## Si3N4 (P6_3/m): setting the density by varying the pressure

A density of 3.36 g/cm³, within 0.01 g/cm³, is targeted for Si3N4 (P6_3/m) by varying the pressure. All runs were made in Quantum ESPRESSO with RPBE. It should be kept in mind that calculations are possible at 0, 5, 10 and 20 GPa and at no other settings.

A first calculation was made at 0 GPa, giving 3.11 g/cm³. The value so far is too low. Since pressure raises the density, the next run uses 10 GPa, which gives 3.24 g/cm³.

A linear estimate from the last two runs puts the target at about 19.2 GPa. The closest setting available, 20 GPa, was used and gives 3.35 g/cm³. The result is close enough to the target of 3.36 g/cm³, and three runs were needed in total.